We wanted to find the biaxial strain in the (100) plane at which Zr4Hf3N7 (C2/m) had a mean nearest-neighbour distance of 2.2787 Å, give or take 0.0010 Å. For that we ran PET-OMat-S in UPET. Only the settings 0, +1, +2 and +3 % are admissible for the calculations.

To begin with we ran at 0 %, and the result was 2.2629 Å. Since stretching a crystal usually moves its atoms apart, and our value was too low, we went to +1 % next. It came out at 2.2729 Å.

Going by a straight line through the two latest results, the target sat at roughly +1.6 %. The closest setting on offer was +2 %, which came out at 2.2787 Å. This result was close enough to the target of 2.2787 Å, and the search ended after three runs.